The density of AuCl3 (P2_1/c) as a function of pressure, with a search for a target value

Here I determine, with rev-vdW-DF2 calculations in VASP 6.6.1, the pressure at which AuCl3 (P2_1/c) has a density of 5.411 g/cm³ within 0.070 g/cm³. My calculations cover 0, 2, 4 and 8 GPa and nothing else.

My first run is at 0 GPa and yields 4.859 g/cm³. The value so far is too low. Since pressure raises the density, I moved to 2 GPa, which gave 5.429 g/cm³. That is close enough to the target of 5.411 g/cm³, and the search ends here.